The biaxial strain in the (001) plane at which YInSiGeO7 (P1) attains a chosen volume per atom

Here the question is at which biaxial strain in the (001) plane the volume per atom of YInSiGeO7 (P1) comes to 13.24 Å³ (within 0.02 Å³). Calculations with PET-OMat-S+D3(BJ) in UPET provide the answer. Runs are available at -1, 0, +1 and +2 % and at no other settings.

A first run at 0 % returns 13.10 Å³. The value so far is too low. Since stretching a crystal usually gives it more volume, the next run moved to +2 %, which gave 13.39 Å³. The linear estimate based on the last two runs is about +1.0 %. Running at +1 %, the nearest setting on offer, gives 13.25 Å³. That result lies within the tolerance, and no further runs were needed. The search took three runs in total.